**Crystals of space group Pm-3m screened by shear modulus**

Which of 10 crystals of space group Pm-3m has a shear modulus of 33.34 GPa, within 3.00 GPa? We calculate the shear modulus with PET-OMat-S in UPET 0.3.1, one candidate at a time.

The following table collects the mean nearest-neighbour distance of the candidates, as obtained in earlier calculations.

| candidate | mean nearest-neighbour distance (Å) |
|---|---|
| SrCd3Se4 | 2.9575 |
| NdB6 | 1.8483 |
| TiCo3C | 2.0326 |
| La3InC | 2.8378 |
| GaBi3Br3 | 3.0791 |
| NbV3C4 | 2.1338 |
| Ag3SbTe4 | 2.9912 |
| MgSn3S4 | 2.8672 |
| Ga3AlAs4 | 2.6824 |
| Al8Pt7Ru | 2.6556 |

Among crystals of space group Pm-3m, a larger mean nearest-neighbour distance has mostly gone with a lower shear modulus in earlier results. This guides which candidate to try next. The search begins with NdB6, for which the shear modulus is 101.68 GPa. Because the last result is too high, the next choice is Al8Pt7Ru, a crystal with a larger mean nearest-neighbour distance (2.6556 Å). It gives 34.97 GPa. This crystal meets the target within the tolerance, and no further candidates need to be checked.